For Hf2TiO6 (P-3m1), the pressure is varied until the band gap is within 0.009 eV of 4.321 eV. The runs use PBE0 in the unnamed code. Geometries come from a prior relaxation with PBEsol. Only the following settings can be computed: 0, 5, 10, 15 and 20 GPa.

A first run at 20 GPa yields 4.411 eV. The first run used the setting at one end of the range. Its value was too high. Only settings on one side are left, so 15 GPa is next. It gives 4.370 eV. A straight line through the last two runs reaches the target at about 9.0 GPa. The nearest available setting is 10 GPa, which gives 4.325 eV. With this result the target of 4.321 eV is met within the tolerance, after three runs in total.